I was looking for one among 10 crystals of space group I-4 with a density of 6.132 g/cm³, to within 0.070 g/cm³. Each candidate was calculated in turn in VASP using PBEsol. The table below gives the known mean atomic mass of each candidate.

```
candidate    mean atomic mass (u)
Cu2AgAsS4                    54.8
ZnAgPO4                      38.3
BeSeO4                       25.3
Ag2SnPbTe4                  131.5
In2CdS4                      67.2
GaAuSiSe4                    87.2
MgZnNi4O8                    32.3
LiCdAgSiSe4                  71.4
NiCu2SnS4                    54.1
HfGe5Pb4                    137.0
```

In earlier results for crystals of space group I-4, the density was mostly higher when the mean atomic mass was higher, which I used to pick the next candidate.

I started with NiCu2SnS4, which gave 4.883 g/cm³.

That was too low, so I took a crystal with a higher mean atomic mass next: GaAuSiSe4, with a mean atomic mass of 87.2 u. It gave 5.990 g/cm³.

The result fell short, so the next pick was Ag2SnPbTe4, which has a higher mean atomic mass (131.5 u). That gave 6.140 g/cm³.

That was within the tolerance of the target, so this crystal was the one I was looking for.